**Which of the crystals of space group Imma has the density we want**

Which of 10 crystals of space group Imma has a density of 5.5 g/cm³, within 0.2 g/cm³? To find out, we run PBE calculations in VASP, one candidate per run.

The table gives the mean atomic mass for all the candidates, known beforehand.

| candidate | mean atomic mass (u) |
|---|---|
| CaBi2O4 | 75 |
| Si4C | 25 |
| W2Si3Ge | 87 |
| Si2GeN4 | 26 |
| TiBe | 28 |
| Si4Sn | 46 |
| NbVMn | 66 |
| Ge2SnN4 | 46 |
| Li2PtP2O7 | 32 |
| MgZnSnO4 | 39 |

So for crystals of space group Imma, earlier results say the mean atomic mass and the density mostly rise together. A higher mean atomic mass tends to mean a higher density, and we pick on that basis.

The first candidate is Ge2SnN4, and it gives 6.7 g/cm³. The value is too high. A crystal with a lower mean atomic mass is taken next, Li2PtP2O7 (32 u), and gives 4.0 g/cm³. If the change between the last two results were linear, the target would sit at a mean atomic mass of about 40 u. Among those left, MgZnSnO4 is closest at 39 u. It gives 5.5 g/cm³. Finally, MgZnSnO4 comes out at 5.5 g/cm³, close enough to 5.5 g/cm³, and we stop after three runs.